The target is a lattice parameter a of 3.0679 Å for Nb2AlC (P6_3/mmc), with a tolerance of 0.0020 Å. The setting varied is the pressure. Each run uses PET-OMAD-S in UPET. Calculations are available only at 0, 2, 4 and 6 GPa.

A first calculation at 0 GPa yields 3.0938 Å. A result that is too high calls for a change of setting. The change is chosen because pressure usually shortens the lattice parameters. 4 GPa is taken next. It yields 3.0674 Å. The tolerance is met. The search took two runs in total.